Which of these 11 crystals that contain antimony has a minimum direct gap of 1.45 eV, within 0.05 eV? I answered this with MS2 calculations in GPAW, one candidate after another. The crystal structures were relaxed beforehand with PBE, not with the method used here. The candidates and their mean atomic masses, which are already known:

| candidate | structure | mean atomic mass (u) |
|---|---|---|
| Ga4Sb2AsP | Pm | 78.54 |
| Al2SbP | P3m1 | 51.67 |
| GaBSbAs | R3m | 69.30 |
| GaAlSb2 | Pmc2_1 | 85.06 |
| InAlSb2 | P-4m2 | 96.33 |
| Al3SbAsP | P3m1 | 51.43 |
| Al4Sb2AsP | Pm | 57.17 |
| Al2GaSb2As | P3m1 | 73.69 |
| LiCu2SbI6 | P4/m | 101.72 |
| Na4VSbAs4 | I222 | 56.44 |
| Na4NbSbAs4 | I222 | 60.63 |

Among crystals that contain antimony, a higher mean atomic mass has mostly gone with a smaller minimum direct gap in earlier results, so I let that guide which candidate to try. Starting with GaAlSb2, I obtain a minimum direct gap of 0.73 eV. That is too low, so I take a crystal with a lower mean atomic mass: Na4VSbAs4, with 56.44 u. It gives 1.43 eV. This crystal meets the target within the tolerance, and I stopped after two runs.